Searching crystals that contain mercury for a chosen band gap

We search among 8 crystals that contain mercury for one with a band gap of 1.170 eV within 0.040 eV, computing one candidate after the other with PBE+D3 in VASP. All structures were relaxed with PBE before these calculations. The candidates and their known mean atomic masses:

| candidate | mean atomic mass (u) |
|---|---|
| Hg2SnF6 (P-31m) | 70 |
| SrHgPBr (Pmm2) | 100 |
| Cd6HgTe7 (R3m) | 126 |
| MgHg4Te4Se (I-4) | 142 |
| AgHgAsS3 (Cc) | 80 |
| Cd3HgTe4 (Pm) | 131 |
| Hg4PbS5 (Imm2) | 117 |
| HgPbO2 (Pmma) | 110 |

To choose candidates, we use a trend from earlier results: among crystals that contain mercury, a higher mean atomic mass mostly comes with a smaller band gap. The search begins with SrHgPBr and obtains 0.881 eV. We need a lower mean atomic mass and take AgHgAsS3, with 80 u. It returns 1.183 eV. With this the target 1.170 eV is reached, and this crystal is our answer. The search uses two runs.